The aim is to find the pressure at which the volume per atom of HfTi3Nb2N6 (P3m1) reaches 10.24 Å³, within 0.01 Å³. This is determined by a series of CHGNet 0.3.0 calculations in the chgnet package. Within this study, a crystal can be evaluated at 0, 2, 4 and 6 GPa only.

A first calculation is made at 0 GPa and returns 10.40 Å³.

The result up to this point is too high. Given that pressure lowers the volume per atom, the setting 4 GPa is examined next. It gives 10.25 Å³.

This is within the tolerance around the target, and no further runs are needed. The search required two runs in total.